Locating a crystal with a set density among crystals of space group I4/mmm

Among 13 crystals of space group I4/mmm, one with a density of 2.64 g/cm³ (tolerance 0.40 g/cm³) is sought. Candidates are calculated one by one using PBE in VASP 6.6.1. Values of mean atomic mass, available for all candidates, are given in the following table.

| candidate | mean atomic mass (u) |
|---|---|
| Li4AgCl5 | 31.29 |
| LuOs2Si2 | 122.32 |
| Y2ScInN4 | 49.20 |
| TiAl2Ni | 40.13 |
| InSn3 | 117.74 |
| YAl2GaN4 | 33.58 |
| AlIn3 | 92.86 |
| Ga2Pd5Pt | 108.33 |
| SrP2 | 49.86 |
| Dy2TeO2 | 96.92 |
| Hf3BC2 | 95.05 |
| Ba2La2CuO6 | 64.73 |
| W | 183.84 |

Guiding rule, from earlier results for crystals of space group I4/mmm: the mean atomic mass and the density mostly rise together, so a higher mean atomic mass points to a higher density.

First candidate: Hf3BC2. Calculated density: 12.13 g/cm³.

Above target. The next candidate, Li4AgCl5, has a lower mean atomic mass of 31.29 u and returns 2.79 g/cm³.

The value agrees with 2.64 g/cm³ within tolerance, which identifies this crystal as the one being searched for.